We want to know at which biaxial strain in the (001) plane the density of MnFe2 (Fmmm) reaches 8.19 g/cm³, within 0.03 g/cm³. We answer this with PET-OMat-S calculations in UPET 0.3.1. Runs are available at -4.5, -3, -1.5 and 0 % and at no other settings.

The search opens with a run at −4.5 %, which gives 8.82 g/cm³. The value obtained so far is too high. Since stretching a crystal usually lowers its density, the next run uses −1.5 %, which gives 8.38 g/cm³. Fitting a straight line through the last two runs, we expect the target near −0.2 %. The closest setting available is 0 %, and there the result is 8.21 g/cm³. With this result inside the tolerance, we stop after three runs.